Transverse speed of sound screening across crystals that contain iridium

Question: which of 10 crystals that contain iridium has a transverse speed of sound of 2.039 km/s, within 0.060 km/s? Transverse speed of sound was calculated one candidate at a time with LDA in GPAW. Known mean nearest-neighbour distances from earlier calculations, per candidate:

```
candidate	structure	mean nearest-neighbour distance (Å)
NbRhIr2	P4/mmm	2.72
TaMnAlIr	F-43m	2.60
Sc3Ag2Ir	P-3m1	2.80
VIr	P4/mmm	2.63
HfIr	P4/mmm	2.80
Al2CoIr	P4/mmm	2.48
Al2CuIr	P4/mmm	2.56
CuIr	P4/mmm	2.60
NbIr	P4/mmm	2.76
Y3AgIr2	P-3m1	2.93
```

In crystals that contain iridium, the mean nearest-neighbour distance and transverse speed of sound have mostly moved in opposite directions in earlier results: a larger mean nearest-neighbour distance, a lower transverse speed of sound. That is used to pick the next candidate. NbIr first: 2.772 km/s. The result is too high. Y3AgIr2, whose mean nearest-neighbour distance is 2.93 Å and so larger, gives 2.064 km/s. This crystal meets the target within the tolerance. Total: two runs.